The band gap of 9 crystals that contain zinc is calculated one by one with RPBE in VASP 6.6.1 until one comes within 0.080 eV of 2.508 eV. All structures used here had first been relaxed with PBEsol.

For every candidate, the mean atomic mass is known in advance. The values are as follows.

```
candidate,mean atomic mass (u)
Na6ZnGa2 (C2/m),38
MgZnGeO4 (Imma),32
ZnSiAs2 (I-42d),61
Mg5Zn3O8 (R3m),28
Zn2SeS (R3m),60
CaZnCdO3 (P3m1),44
Cs2Zn3GeAs4 (C222),83
ZnCdSnO4 (Pmc2_1),51
Zn4Cu2AuPt (Pmmm),98
```

Since earlier results for crystals that contain zinc show that those with a higher mean atomic mass mostly have a smaller band gap, the mean atomic mass of each candidate offered a guide to where its band gap would lie.

For the first candidate, CaZnCdO3, the calculated band gap is 0.768 eV. The result lies below the target. The next candidate therefore has a lower mean atomic mass: MgZnGeO4, at 32 u, which gives 2.006 eV. The result is too low. Turning to a lower mean atomic mass, the next candidate is Mg5Zn3O8 (28 u), which gives 2.483 eV. The crystal therefore meets the condition, and no further candidates need to be checked.